Setting the density of PbTe (rock salt) by share of Pb replaced by Sn

We need the share of Pb replaced by Sn that brings the density of PbTe (rock salt) to 6.471 g/cm³, within 0.090 g/cm³. Runs are made with rVV10+SOC in the unnamed code. Runs are possible at 0, 25, 50, 75 and 100 % only.

Start at 100 %. Result: 6.073 g/cm³. Run one was made at an extreme setting and came out too low. That leaves settings on one side only. 75 % is next, with a result of 6.511 g/cm³. This falls within the tolerance, and the search is done.